Locating a crystal of a given band gap among crystals that contain germanium

Among 16 crystals that contain germanium, we look for a band gap of 0.76 eV, within 0.10 eV, and run WC in Quantum ESPRESSO 7.5 on one candidate at a time. The structures come from a prior relaxation with r2SCAN.

For every candidate, we know the mean atomic mass in advance, as the table shows.

<table>
<tr><th>candidate</th><th>mean atomic mass (u)</th></tr>
<tr><td>Cd2SiGeAs2P2 (C2)</td><td>67</td></tr>
<tr><td>Si5Ge3 (Amm2)</td><td>45</td></tr>
<tr><td>GeO2 (Pbcn)</td><td>35</td></tr>
<tr><td>SrAlGeH (P3m1)</td><td>47</td></tr>
<tr><td>Pt2SiGe (Pmc2_1)</td><td>123</td></tr>
<tr><td>Mg2GeSnO6 (C2/m)</td><td>34</td></tr>
<tr><td>Co3Mo3Si2GeSn (Pm)</td><td>71</td></tr>
<tr><td>HfPdGe2 (P4/mmm)</td><td>108</td></tr>
<tr><td>Cd2SiGeAs3P (P1)</td><td>73</td></tr>
<tr><td>GeCO4 (F-43m)</td><td>25</td></tr>
<tr><td>CoPt3Si3Ge (Pm)</td><td>100</td></tr>
<tr><td>Ge2PN3 (P2_1)</td><td>36</td></tr>
<tr><td>Ge4P5N3 (R3)</td><td>41</td></tr>
<tr><td>Co3Mo3Si2Ge2 (Pm)</td><td>67</td></tr>
<tr><td>Ge6Te5Se (Cm)</td><td>96</td></tr>
<tr><td>Ge2Sb2S5 (Cm)</td><td>61</td></tr>
</table>

The choice follows a trend in earlier results for crystals that contain germanium: a higher mean atomic mass usually comes with a smaller band gap. Co3Mo3Si2Ge2 comes first and gives 0.00 eV. The result falls short of the target. We therefore pick Si5Ge3, whose mean atomic mass is lower at 45 u, and obtain 0.36 eV. Since the value lies below the target, we choose a lower mean atomic mass and calculate GeO2 (35 u), which gives 2.01 eV. A linear estimate from the last two results suggests a mean atomic mass of about 43 u. Among those left, Ge4P5N3 is nearest, at 41 u. Its result is 0.00 eV. A linear estimate from the last two results suggests a mean atomic mass of about 39 u. Among those left, Ge2PN3 is closest with 36 u. Its result is 0.75 eV. This crystal is the one the search looks for, so it ends here.